### Which thickness of a film with (001) faces gives MgO (rock salt) the wanted minimum direct gap

The task is to find the thickness of a film with (001) faces that brings the minimum direct gap of MgO (rock salt) to 3.941 eV within 0.020 eV. I use r2SCAN in VASP for each run. Before these calculations, I relaxed the crystal structures with PBE. I can only carry out calculations at 4.2, 8.5, 12.7 and 17 Å and at no other setting.

Starting at 12.7 Å, I get 4.261 eV. Too high. I need a second run to see which way to move, and at 17 Å I obtain 4.282 eV. That moved away from the target. I turn back and run at 4.2 Å, which gives 3.939 eV. This is within the tolerance, so the search ends here after three runs.